# Finding a set band gap among crystals that contain aluminium

This entry searches 16 crystals that contain aluminium for one with a band gap of 1.174 eV, within 0.100 eV. Candidates are calculated one by one with PBE in Quantum ESPRESSO.

Candidates and their known mean atomic mass:

| candidate | structure | mean atomic mass (u) |
|---|---|---|
| AlCoMo | P31m | 61 |
| Al3Ga5N8 | P3m1 | 34 |
| AlInS3 | R3c | 48 |
| AlCoIrW | P4mm | 115 |
| Y2AlGaN4 | P3m1 | 41 |
| Al2GaN3 | Cmc2_1 | 28 |
| ScAlIn4N6 | Cm | 51 |
| AlInO3 | Cc | 38 |
| YAlSi | Cmcm | 48 |
| Al5P4N | Imm2 | 27 |
| VAlCd4O8 | P2/m | 47 |
| Zn2AlPt3 | P4/mmm | 124 |
| AlGaO3 | R-3c | 29 |
| AlCoNiRu | F-43m | 61 |
| Al6As2C3 | R-3m | 32 |
| Ti2Al3PtRu4 | R3m | 78 |

For crystals that contain aluminium, earlier results indicate that the band gap is mostly smaller where the mean atomic mass is higher. The search uses this to decide which candidate to try. Starting with ScAlIn4N6 gives a band gap of 0.750 eV. This is too low. The next candidate is Y2AlGaN4, whose mean atomic mass is lower, at 41 u. It gives 1.189 eV. This is the crystal searched for. The search ends.